Finding the strain along [0001] under uniaxial stress that gives FeNi5 (P-3m1) a chosen volume per atom

The task is to find the strain along [0001] under uniaxial stress at which the volume per atom of FeNi5 (P-3m1) reaches 10.88 Å³, within 0.01 Å³. We answer this with PBE calculations in VASP 6.6.1. Runs are limited to -2.4, -1.2, 0, +1.2 and +2.4 %, and no other setting can be chosen.

The search begins with a run at 0 %, which gives 11.02 Å³. The next run uses −2.4 %. It was chosen because the value so far is too high and because stretching a crystal usually gives it more volume. The result is 10.88 Å³. The result is within the tolerance, which ends the search.